The task is to find, among 11 crystals that contain niobium, a crystal with a formation energy of -1.34 eV/atom, within 0.10 eV/atom. We calculate the formation energy for one candidate after another, with SevenNet-0 in SevenNet 0.13.0. Below, the candidates are listed with their mean atomic mass, which we know beforehand.

```
candidate   structure  mean atomic mass (u)
ScNbO4         Cmc2_1                    34
TaNbVN3           P-6                    61
Ba3CaNb2O9   P6_3/mmc                    52
TaNb5N6          Imm2                    61
HfNbC2           R-3m                    74
NbWCN            P3m1                    76
Nb3Ga           Pm-3n                    87
NbGe        rock salt                    83
HfTiTaNbN4       P2/m                    70
TaNbH2O6           R3                    37
BaSrTiNbO6       Pmmm                    46
```

The choice is guided by what earlier results show for crystals that contain niobium. Within this group, a higher mean atomic mass mostly comes with a higher formation energy. Our starting candidate is Ba3CaNb2O9. Its formation energy turns out to be -2.93 eV/atom. Since the value is too low, the next candidate should have a higher mean atomic mass. We take NbWCN, with 76 u, which gives -0.24 eV/atom. A linear estimate gives a mean atomic mass of about 66 u. Among the remaining candidates, HfTiTaNbN4 comes closest at 70 u. It gives -1.40 eV/atom. Since this falls within the tolerance, this crystal is the answer, found after three runs.